This section determines the pressure that brings the volume per atom of Y3Si6N11 (P4bm) to 11.13 Å³, to within 0.05 Å³, using PBEsol as implemented in Quantum ESPRESSO. Calculations are available only at the settings 0, 3, 6, 9 and 12 GPa.

The initial run is made at 12 GPa and gives 10.94 Å³. It is established that pressure lowers the volume per atom. Since the value so far is too low, the search moved to 9 GPa, where the calculation gave 11.15 Å³. That result is within the tolerance, and the search is complete after two runs.